The aim was to identify the share of Ta replaced by Cr at which Ta5NbC6 (Pmmm) has a mean nearest-neighbour distance of 2.0572 Å, within 0.0090 Å. To this end, PBEsol calculations were carried out with VASP. No runs are possible at settings other than 0, 40, 60, 80 and 100 %.

The first calculation, performed at 60 %, yielded 2.1409 Å.

The first result is above the target, so a second point at 80 % was calculated to find the direction of change. A value of 2.0600 Å was obtained. This result agrees with the target within the tolerance, so that no further runs were required.